Find the biaxial strain in the (100) plane for which the effective hole mass of MgB2H8 (P4_2nm) is 1.935 mₑ, to within 0.007 mₑ. The effective hole mass comes from LDA calculations in CP2K 2026.2. The geometries come from an earlier relaxation with r2SCAN, not from the method used for the values. The available settings are -1, -0.5, 0, +0.5 and +1 %. There are no runs at any other setting.

First run, at 0 %: 1.857 mₑ. Too low, and one run alone gives no direction. At +1 % the result is 1.792 mₑ. On a straight line through the last two results, the target sits at about -1.20 %. At -1 %, the nearest setting, we get 1.935 mₑ. That is close enough to 1.935 mₑ, within the tolerance, so the search ends after three runs.